For ScAl3 (Cu3Au type), which pressure gives a minimum optical phonon frequency of 263.54 cm⁻¹, within 3.00 cm⁻¹? Each run is a PBEsol calculation in VASP. Only the following settings are available: 0, 5, 10, 15 and 20 GPa.

First run: 0 GPa, giving 240.99 cm⁻¹.

The first run used a setting at one end of the range. Its result was too low. Only settings on one side remain. The next run uses 5 GPa and gives 261.50 cm⁻¹.

The result is close enough to the target 263.54 cm⁻¹. No further run is needed.